We asked at which biaxial strain in the (100) plane the mean nearest-neighbour distance of InAlSb2 (Pmn2_1) reaches 2.697 Å, to within 0.002 Å, and answered this with PBEsol calculations in VASP. Runs could be performed only at -1.5, -0.75, 0, +0.75 and +1.5 %.

A first run at 0 % gives 2.701 Å. At this point the value is too high. It is known that stretching a crystal usually moves its atoms apart. Following this, we chose −1.5 %, which gives 2.681 Å.

The target therefore lies between the results at −1.5 % and 0 %, so the next run is at −0.75 %, between the two. It gives 2.690 Å. The search ends without a setting that satisfies the tolerance. Although the target of 2.697 Å falls between the results at −0.75 % and 0 %, both miss it by more than the tolerance. The nearer result is that of 0 %, at 2.701 Å, and interpolating linearly gives about −0.27 %.